For InBiSe3 (single layer), the biaxial strain in its plane required for a mean nearest-neighbour distance of 2.829 Å within 0.001 Å is located by successive MACE-MPA-0 runs in MACE. Calculations are available only at the following settings: 0, +0.75, +1.5 and +3 %.

The first run, at 0 %, gives 2.822 Å. It is known that stretching a crystal usually moves its atoms apart. As the value so far is too low, the search moves to +0.75 %, which gives 2.829 Å. The target of 2.829 Å is thus reached within tolerance after two runs.